This search goes through 17 crystals of three elements, one at a time, until one shows a Debye temperature of 135.85 K within 20.00 K. Method: PET-OMAD-S in UPET.

From earlier calculations, volume per atom for each candidate is as follows.

```json
[
  {"candidate": "TaNb2N3 (R32)", "volume per atom (Å³)": 10.66},
  {"candidate": "Ba2Ge5Sn (Amm2)", "volume per atom (Å³)": 25.73},
  {"candidate": "Pt3W2Ge (Cm)", "volume per atom (Å³)": 14.97},
  {"candidate": "MgHgTe2 (P3m1)", "volume per atom (Å³)": 33.98},
  {"candidate": "HfSnSe (P4/nmm)", "volume per atom (Å³)": 21.07},
  {"candidate": "Be5SeS4 (I-4m2)", "volume per atom (Å³)": 14.69},
  {"candidate": "YInN2 (R-3m)", "volume per atom (Å³)": 13.36},
  {"candidate": "Hf2TiC3 (Immm)", "volume per atom (Å³)": 11.52},
  {"candidate": "HfInAu (half-Heusler)", "volume per atom (Å³)": 21.72},
  {"candidate": "Ta2Al5Ag (P4/mmm)", "volume per atom (Å³)": 16.05},
  {"candidate": "Ga7As3N4 (R3m)", "volume per atom (Å³)": 15.72},
  {"candidate": "Sr6TiO8 (Fm-3m)", "volume per atom (Å³)": 16.44},
  {"candidate": "SrCd2Ge2 (I4/mmm)", "volume per atom (Å³)": 23.24},
  {"candidate": "TaSbO5 (Cmmm)", "volume per atom (Å³)": 18.57},
  {"candidate": "In7As2P5 (C2)", "volume per atom (Å³)": 26.17},
  {"candidate": "Si7SnC8 (F-43m)", "volume per atom (Å³)": 10.99},
  {"candidate": "Ge2Pb2C (Cm)", "volume per atom (Å³)": 23.09}
]
```

In crystals of three elements, volume per atom is a useful guide, since earlier results mostly pair a larger volume per atom with a lower Debye temperature.

A first calculation for TaNb2N3 gives 639.30 K.

The value lies above the target. A larger volume per atom is called for, and In7As2P5, at 26.17 Å³, gives 272.04 K.

A linear estimate from the last two results points to a volume per atom near 31.92 Å³. The closest remaining candidate is MgHgTe2, at 33.98 Å³, which gives 139.96 K.

This is the crystal sought, and the search ends.